The aim is the biaxial strain in the (11-20) plane that brings the maximum zone-centre phonon frequency without LO shift of NbN (NiAs type) to 628.1 cm⁻¹, within 1.0 cm⁻¹. Calculations with PET-OMat-S in UPET answer this. The accessible settings are limited to -0.5, 0, +0.5 and +1 %.

At 0 %, the first run yields 642.5 cm⁻¹. The result is above the target. To find the direction, a second run is made at +0.5 %, which gives 635.7 cm⁻¹. A straight line through the last two runs reaches the target at about +1.06 %. The nearest available setting, +1 %, gives 627.6 cm⁻¹. This meets the target within tolerance, which ends the search.